The thickness of a film with (10-10) faces at which the electron affinity of Zn2SeS (P6_3mc) reaches 3.99 eV, within 0.01 eV, is determined from PBEsol calculations performed with Quantum ESPRESSO 7.5. Only the settings 6.7, 10.1, 13.4 and 16.8 Å were accessible to the calculations.

An initial run at 6.7 Å yields 3.84 eV.

The value from the first run at an extreme setting was found to be too low, which left settings on one side only. 13.4 Å was taken next and gave 3.99 eV. With 3.99 eV at 13.4 Å, the target is reached. In total, two runs were required.